**Finding the pressure at which LiBC (P6_3/mmc) reaches a given basal-plane lattice thermal conductivity at 300 K**

In this exercise, the pressure is varied until the basal-plane lattice thermal conductivity at 300 K of LiBC (P6_3/mmc) equals 133.61 W/(m K) within 1.00 W/(m K). The values are calculated with PBEsol using VASP. Runs may be carried out at 0, 3, 6 and 12 GPa, and at no other settings.

At 0 GPa, the initial run gives 122.18 W/(m K).

The first run was placed at one end of the range of settings, and its result came out too low. Only settings on one side are left to try, so the search moves to 6 GPa, which gives 133.33 W/(m K). This value is close enough to 133.61 W/(m K), and the search is complete after two runs.